# Finding the shear strain between [110] and [001] at which ZnTe (zinc blende) reaches a given mean nearest-neighbour distance

In this exercise, the shear strain between [110] and [001] is varied until the mean nearest-neighbour distance of ZnTe (zinc blende) equals 2.647 Å within 0.001 Å. The values are calculated with vdW-DF3-opt2 using Quantum ESPRESSO 7.5. Runs may be carried out at 0, +1.5, +3 and +4.5 %, and at no other settings.

We begin at +3 %, which yields 2.636 Å. The value falls short of the target, but one run does not tell us which way to proceed. We therefore try 0 %, which gives 2.648 Å.

The result therefore meets the target within the tolerance. In total, two runs were needed. For reference, interpolation between the runs gives about +0.25 % as the setting for exactly 2.647 Å.